## A search over crystals that contain cobalt for a given degree of spin polarisation near the Fermi level

Among 12 crystals that contain cobalt, one is sought with a degree of spin polarisation near the Fermi level of 70.7 %, within 2.0 %. Since each degree of spin polarisation near the Fermi level must be calculated with r2SCAN in the unnamed code, the candidates are taken one by one.

The table below lists the volume per atom of every candidate, taken from earlier calculations.

| candidate | structure | volume per atom (Å³) |
|---|---|---|
| AlCo2 | P-3m1 | 11.45 |
| CoPtH6 | R-3 | 7.13 |
| Fe4CoNi3 | R3m | 11.28 |
| CoGe | CsCl type | 12.15 |
| Co3Ni3Pd | R3m | 11.37 |
| CaCoNiGe2 | I-4m2 | 16.32 |
| Al4CoNi3 | P4/mmm | 11.71 |
| CoCu3 | Cu3Au type | 11.57 |
| InFeCo2 | Heusler | 13.11 |
| LaCoSi | P4/nmm | 20.15 |
| Co3Pt | Cu3Au type | 12.19 |
| CoNi3Pd4 | R3m | 13.10 |

Among crystals that contain cobalt, a larger volume per atom has mostly been found together with a lower degree of spin polarisation near the Fermi level in earlier results. The search makes use of this.

We begin with CoCu3, which gives 41.0 %. The result falls short of the target. The next candidate therefore has a smaller volume per atom: CoPtH6 (7.13 Å³), which gives 99.9 %. The result exceeds the target. The next candidate therefore has a larger volume per atom: Fe4CoNi3 (11.28 Å³), which gives 68.8 %. This crystal is therefore the one that was sought, and the search ends here.